Question: which of these 13 crystals that contain nitrogen reaches a minimum direct gap of 1.141 eV, within 0.100 eV? We answer it with optB88-vdW in SIESTA, one candidate per run. The crystal structures were relaxed beforehand with another method, PBE. The table below lists the known mean atomic mass of each candidate.

| candidate | mean atomic mass (u) |
|---|---|
| AlGaBN3 (P3m1) | 24.92 |
| YScGa2N4 (R3m) | 41.17 |
| GaInBN3 (P3m1) | 39.56 |
| SiGeN2O (Cc) | 28.95 |
| Sc3InN4 (C2/m) | 38.21 |
| Ga4InN5 (R3m) | 46.37 |
| ScAl2Ga3N6 (Cm) | 32.68 |
| Y4AlN5 (R-3m) | 45.26 |
| ScIn5N6 (Pmm2) | 58.59 |
| ZrSiN2O (Cc) | 32.66 |
| ZnSiN2 (R3m) | 30.37 |
| ScGaBN3 (P3m1) | 27.92 |
| Nb3Al3N8 (R-3m) | 33.69 |

We use a trend from earlier results. In crystals that contain nitrogen, a higher mean atomic mass usually comes with a smaller minimum direct gap.

The first candidate is Ga4InN5. The calculation gives 0.628 eV. The result is too low. Next comes a crystal with a lower mean atomic mass. We take YScGa2N4 (41.17 u) and get 1.125 eV. The search ends here, after two runs. This is the crystal we looked for.